Using MACE-MPA-0 in MACE, the elastic constant C33 is calculated for one candidate after another, in order to find which of 9 crystals of space group R3m reaches 286.73 GPa within 3.00 GPa.

Earlier calculations give the following values of mean nearest-neighbour distance for the candidates.

```
candidate,mean nearest-neighbour distance (Å)
Al4Sb2AsN,2.3224
Li4ZnIn2Co,2.6976
ZnAlAsSe,2.4544
Zn3Cd2Se4S,2.4884
CdSnPb2Se4,3.0026
NbSi4Ge4C,2.2583
Al4SbAs2N,2.2866
In2Cd3O6,2.1948
CdGeN2,1.9528
```

The choice is guided by earlier results for crystals of space group R3m: where the mean nearest-neighbour distance is larger, the elastic constant C33 mostly takes a smaller value. The first candidate is In2Cd3O6, whose elastic constant C33 comes out as 172.35 GPa. The value is too low. Taking CdGeN2 next, whose mean nearest-neighbour distance is 1.9528 Å and thus smaller, gives 287.37 GPa. This lies within the tolerance, and the crystal is accordingly the one sought.